### Determination of the strain along [010] under uniaxial stress that yields a target volume per atom in BaSb2 (P2_1/m)

Using UPET at the PET-MAD-S 1.6 level, we search for the strain along [010] under uniaxial stress at which the volume per atom of BaSb2 (P2_1/m) equals 36.6 Å³ within 0.1 Å³. The set of settings at which runs were possible comprises -3, -1.5, 0, +1.5 and +3 % and no others.

The first run, at 0 %, gives 36.2 Å³.

The current value is too low. As stretching a crystal usually gives it more volume, the appropriate next setting is +3 %, for which the calculation returned 36.6 Å³.

With 36.6 Å³ at +3 %, the target of 36.6 Å³ is reached after two runs.